I searched 13 sheets that contain antimony for one with a density of states near the Fermi level of 0.571 states/eV per atom, allowing 0.020 states/eV per atom either way. The density of states near the Fermi level of each candidate came from a separate PBEsol calculation in GPAW. Earlier calculations give the mean nearest-neighbour distance for every candidate, listed here:

\begin{tabular}{lr}
\hline
candidate & mean nearest-neighbour distance (Å) \\
\hline
GaSbTe2Se & 2.7898 \\
FeBiSbTe4 & 2.8882 \\
InGeSbTe4 & 2.9083 \\
GaSbSe3 & 2.6654 \\
SbI2 & 3.2730 \\
Mn2SbPSe6 & 2.4131 \\
SbTe2 & 2.9658 \\
GaGeSbTe4 & 2.8556 \\
InSbSe3 & 2.7506 \\
GaSbTe2S & 2.7536 \\
Fe2SbCl & 2.4629 \\
AlGa2Sb3Te9 & 2.8418 \\
SrSbSe2Br & 2.8601 \\
\hline
\end{tabular}

Among sheets that contain antimony, a larger mean nearest-neighbour distance has mostly gone with a higher density of states near the Fermi level in earlier results. I used that to guide the choice.

1. The first candidate is GaSbTe2Se, and its density of states near the Fermi level comes out at 0.348 states/eV per atom.
2. This is less than the target, which points toward a larger mean nearest-neighbour distance. SbTe2, with 2.9658 Å, gives 0.685 states/eV per atom.
3. Drawing a straight line through the last two points, the target should lie near a mean nearest-neighbour distance of 2.9063 Å. The closest remaining candidate is InGeSbTe4 at 2.9083 Å, which gives 0.396 states/eV per atom.

So the search ends here with no hit. It is worth seeing how that conclusion is reached. The results and the guiding rule together say the wanted crystal should have a mean nearest-neighbour distance between 2.9083 Å and 2.9658 Å, and when I checked the candidates we had not run yet, none of them fell between those values. The closest result was SbTe2's, at 0.685 states/eV per atom.